Locating the pressure that yields a desired lattice parameter c for Ga2Ge2Se5 (P-3m1)

We determine the pressure at which Ga2Ge2Se5 (P-3m1) attains a lattice parameter c of 15.7762 Å to within 0.0400 Å, using rev-vdW-DF2 in CP2K 2026.2. Only the settings 0, 2, 4 and 6 GPa are admissible for the calculations.

A first calculation at 6 GPa returns 14.9671 Å. The value obtained so far is too low. It is known that pressure usually shortens the lattice parameters, so the search moves to 4 GPa and obtains 15.1956 Å.

A straight line through the last two runs reaches the target at about −1.1 GPa. The nearest available setting, 0 GPa, gives 15.7770 Å. This value falls inside the tolerance, which concludes the search.